## Search of crystals that contain indium for a wanted formation energy

Here the task is to pick, out of 16 crystals that contain indium, one whose formation energy is -1.554 eV/atom, within 0.060 eV/atom. Each candidate is run separately with LDA in CP2K. For each candidate, the volume per atom is available from earlier calculations:

<table>
<tr><th>candidate</th><th>volume per atom (Å³)</th></tr>
<tr><td>InSb (zinc blende)</td><td>33.75</td></tr>
<tr><td>Ga2InN3 (P-3m1)</td><td>10.32</td></tr>
<tr><td>ScInN2 (R3m)</td><td>14.51</td></tr>
<tr><td>InSe (P6_3/mmc)</td><td>28.45</td></tr>
<tr><td>Al2In2SbP3 (Amm2)</td><td>24.27</td></tr>
<tr><td>AlGa4InAs6 (Cm)</td><td>23.06</td></tr>
<tr><td>InFeH2O4 (Amm2)</td><td>9.52</td></tr>
<tr><td>AlGa2InSb3P (P1)</td><td>27.17</td></tr>
<tr><td>InSbTe3 (P2/m)</td><td>30.36</td></tr>
<tr><td>Al2In3As3N2 (Cm)</td><td>19.26</td></tr>
<tr><td>InS (P6_3/mmc)</td><td>25.18</td></tr>
<tr><td>Ga3In5Se8 (P3m1)</td><td>26.45</td></tr>
<tr><td>Ga2InSbAs2 (Imm2)</td><td>25.72</td></tr>
<tr><td>AlIn4Sb4As (R-3m)</td><td>25.14</td></tr>
<tr><td>NaIn3Ag2S6 (C2/m)</td><td>19.12</td></tr>
<tr><td>ScIn3Cu4O8 (C2/m)</td><td>13.16</td></tr>
</table>

Going by earlier results for crystals that contain indium, those with a larger volume per atom mostly have a higher formation energy. This guides which one to try.

1. I began with AlGa4InAs6 and got a formation energy of -0.330 eV/atom.
2. With the last result too high, InFeH2O4 follows (volume per atom 9.52 Å³, which is smaller), and it gives -1.516 eV/atom.

Close enough: this is the crystal that was wanted.